Selecting from crystals of space group P4/mmm that contain gold by elastic constant C44

Among 8 crystals of space group P4/mmm that contain gold, one with an elastic constant C44 of 59.5 GPa, within 3.0 GPa, is sought. Candidates are calculated one at a time with MACE-MPA-0 in MACE.

The table lists the mean nearest-neighbour distance of each candidate from earlier calculations.

```
candidate  mean nearest-neighbour distance (Å)
Cs2GaAuI6                                 3.15
FeAuIr6                                   2.69
Mn6AlAuC2                                 2.11
Mn4Zn3Au                                  2.65
Sc3AuRu2                                  2.79
Cs2AuAsI6                                 3.15
FeNiAu2                                   2.74
Cs2YAuI6                                  3.21
```

For crystals of space group P4/mmm that contain gold, earlier results link a larger mean nearest-neighbour distance to lower values of elastic constant C44 in most cases, which guides the choice of candidate.

Calculated first, Cs2YAuI6 gives 4.0 GPa.

That is too low, so a crystal with a smaller mean nearest-neighbour distance comes next: Sc3AuRu2, with 2.79 Å. It gives 48.6 GPa.

A linear estimate from the last two results points to a mean nearest-neighbour distance of about 2.69 Å. The nearest remaining candidate is FeAuIr6, at 2.69 Å, which gives 156.4 GPa.

By a straight line through the last two points, the target lies at a mean nearest-neighbour distance near 2.78 Å. The closest candidate left, FeNiAu2 at 2.74 Å, yields 81.4 GPa.

The results so far and the rule that guided the search place the wanted mean nearest-neighbour distance between 2.74 Å and 2.79 Å, but no untried candidate falls in that range. The closest result, after four runs, was that of Sc3AuRu2, at 48.6 GPa.